Searching crystals that contain selenium for a target band gap

Goal: find, among 12 crystals that contain selenium, a crystal whose band gap is 1.586 eV within 0.070 eV. Calculations use HSE06@PBE in GPAW, one candidate at a time. Before these calculations, all crystal structures had been relaxed with r2SCAN.

Known mean atomic mass for all candidates:

| candidate | structure | mean atomic mass (u) |
|---|---|---|
| ZnCd4Se2S3 | Imm2 | 76.9 |
| SrSeS | Cmme | 66.2 |
| Ca8MgCdSe10 | P3m1 | 62.4 |
| Cd6Te4SeS | P3 | 108.0 |
| Mg5PbSe3S3 | Cm | 55.2 |
| BeCd4Te3Se2 | Cm | 99.9 |
| Mg3Zn3TeSe3S2 | Pm | 58.1 |
| Pb3TeSe2 | C2/m | 151.2 |
| Mg4ZnSe2S3 | Imm2 | 41.7 |
| BiSeCl | Pnma | 107.8 |
| ZnSiPbSe4 | I-4 | 88.1 |
| Na6ZnSe3S | P6_3mc | 42.9 |

Among crystals that contain selenium, a higher mean atomic mass has mostly gone with a smaller band gap in earlier results, so the choice is made with that in mind.

1. Starting with Na6ZnSe3S, the result is 2.835 eV.
2. The result lies above the target, so the search moves to a higher mean atomic mass. BeCd4Te3Se2, at 99.9 u, gives 1.323 eV.
3. The two most recent results, joined by a straight line, point to a mean atomic mass of roughly 90.0 u. ZnSiPbSe4, with 88.1 u, is the nearest remaining candidate, and its calculation gave 1.601 eV.

Close enough to 1.586 eV. This crystal is the one, found after three runs.